I want to find the strain along [100] under uniaxial stress at which the transverse strain of HfTiO4 (P-42_1m) reaches 0.18 %, within 0.04 %, using rev-vdW-DF2 calculations in CP2K. The settings open to me are -1, -0.5, +0.5 and +1 %, and nothing else.

At +1 % the result is −0.37 %.

So far the result is too low. I know that a crystal that is stretched in one direction usually shrinks across it, so the next setting to try was +0.5 %. It gave −0.19 %.

The last two runs, joined by a straight line, point to about −0.53 %. The closest I can take is −0.5 %, which gives 0.19 %.

That matches 0.18 % within tolerance. Done.